Searching among crystals of space group Imm2 that contain bismuth for a chosen shear modulus

The search covers 10 crystals of space group Imm2 that contain bismuth. The target is a shear modulus of 19.1 GPa with a tolerance of 0.7 GPa, and each candidate is calculated singly with PET-MAD-S 1.6 in UPET. The table below lists the mean nearest-neighbour distance for each candidate. These values come from earlier calculations.

| candidate | mean nearest-neighbour distance (Å) |
|---|---|
| Ga6In2BiAs6P | 2.479 |
| TaNbBi2 | 2.866 |
| GaIn2Bi3 | 2.806 |
| Ga3Bi2P | 2.503 |
| BaSrBi | 3.511 |
| Al2GaBi2P | 2.511 |
| GaIn2BiSb2 | 2.775 |
| SrLaBi | 3.371 |
| RbSrBi | 3.490 |
| SrCaBi | 3.354 |

Earlier results for crystals of space group Imm2 that contain bismuth show that the mean nearest-neighbour distance and the shear modulus mostly move in opposite directions. This trend guides the choice of candidates.

First, Al2GaBi2P is examined. Its shear modulus is 29.2 GPa. Too high a value calls for a larger mean nearest-neighbour distance. The candidate GaIn2Bi3, with 2.806 Å, is calculated next and gives 19.1 GPa. This crystal meets the target of 19.1 GPa within the tolerance. Two runs were needed in total.